Calculations with PBEsol in the unnamed plane-wave code were used to find at which pressure the c-axis Drude plasma energy of Ta2Si (I4/mcm) came to 3.92 eV, within 0.01 eV. Calculations could be carried out only at 0, 4, 8, 12 and 16 GPa.

A first calculation at 0 GPa yielded 3.86 eV.

The first run, at an extreme setting, had fallen short of the target. With only one direction open, 4 GPa came next. Its result was 3.92 eV.

The target of 3.92 eV was thereby met within the tolerance, and the search ended after two runs.